# Step by step: choosing the biaxial strain in the (10-10) plane for a wanted volume per atom in SrAuAs (P6_3/mmc)

Here we want to know what biaxial strain in the (10-10) plane brings the volume per atom of SrAuAs (P6_3/mmc) to 24.87 Å³, within a tolerance of 0.10 Å³. Each step is a calculation with PBE using VASP 6.6.1. In this tutorial, the only settings we can run are -3, -1.5, 0, +1.5 and +3 %.

Starting at 0 %, the result is 25.43 Å³. So far the value is too high. Since stretching a crystal usually gives it more volume, the next setting should lie on the side this points to, so we try -1.5 %. It gives 24.90 Å³. Here the result matches the target of 24.87 Å³ within the tolerance, and the search ends.